# Finding the strain along [110] under uniaxial stress that gives PbTiO3 (P4mm) a target mean nearest-neighbour distance

This work finds, by PBEsol calculations with Quantum ESPRESSO 7.5, the strain along [110] under uniaxial stress for which the mean nearest-neighbour distance of PbTiO3 (P4mm) equals 1.9871 Å to within 0.0007 Å. Within this study, simulations are restricted to -0.75, 0, +0.75 and +1.5 %.

Starting from 0 %, the result is 1.9916 Å. Physical reasoning sets the next step: stretching a crystal usually moves its atoms apart. As the value is too high, the search continues at -0.75 % and obtains 1.9866 Å. The result agrees with the target of 1.9871 Å within the tolerance, and the search is complete.